**Finding the shear strain between [100] and [010] that gives Y3Sc2InN6 (Pm) a target minimum direct gap**

We ask at which shear strain between [100] and [010] the minimum direct gap of Y3Sc2InN6 (Pm) reaches 0.50 eV, within 0.01 eV. We answer this with PBE calculations in SIESTA 5.4.2. Structural relaxation preceded these calculations and used PBEsol. Calculations are available only at 0, +1.8, +3.6 and +5.4 %.

Our first run uses 0 % and returns 0.55 eV. Starting from the end of the range gives a value that exceeds the target. All remaining settings lie on one side. The next choice is +1.8 %, giving 0.53 eV. The previous step helped but did not reach the target. We extend to +3.6 %, which gives 0.50 eV. It matches 0.50 eV within the tolerance. The search ends after three runs.